We searched 12 crystals of space group Amm2 for a minimum direct gap of 0.91 eV within 0.10 eV, running GLLB-SC in GPAW 26.7.0 on one candidate at a time. The geometries used here came from an earlier relaxation with rev-vdW-DF2. The known mean atomic mass of all candidates is given below.

```json
[
  {"candidate": "InB7N8", "mean atomic mass (u)": 19},
  {"candidate": "Sn2SeS", "mean atomic mass (u)": 87},
  {"candidate": "AlBN2", "mean atomic mass (u)": 16},
  {"candidate": "HgPI2N", "mean atomic mass (u)": 100},
  {"candidate": "MoSiN2Cl4", "mean atomic mass (u)": 37},
  {"candidate": "InB2N3", "mean atomic mass (u)": 30},
  {"candidate": "MoSiH4N2", "mean atomic mass (u)": 20},
  {"candidate": "Pb2AsI", "mean atomic mass (u)": 154},
  {"candidate": "MoSiBr4N2", "mean atomic mass (u)": 59},
  {"candidate": "MoSiN2F4", "mean atomic mass (u)": 29},
  {"candidate": "ScB2N3", "mean atomic mass (u)": 18},
  {"candidate": "In2BrCl", "mean atomic mass (u)": 86}
]
```

Earlier results for crystals of space group Amm2 showed that those with a higher mean atomic mass mostly had a smaller minimum direct gap, and this guided the choice. First, MoSiN2F4 was calculated and gave 3.92 eV. To bring the value down, we picked Pb2AsI, with a higher mean atomic mass of 154 u, and obtained 0.90 eV. This crystal was the one sought, which ended the search.